### Search over the strain along [100] under uniaxial stress for a target uniaxial stress in Sc2AlGaB2N6 (Cm)

For Sc2AlGaB2N6 (Cm), the strain along [100] under uniaxial stress required for a uniaxial stress of 3.85 GPa within 0.40 GPa is located by successive PET-MAD-S 1.6 runs in UPET 0.3.1. Calculations are available only at the following settings: -2, -1, +1 and +2 %.

Starting at -2 %, the calculation returns -3.29 GPa.

The result so far is too low. Given that more stretching needs more tensile stress, +1 % is chosen next and yields 1.88 GPa.

A linear fit to the two most recent results places the target near +2.1 %. At +2 %, the nearest setting available, the result is 3.87 GPa.

With this result inside the tolerance, the search concludes after three runs.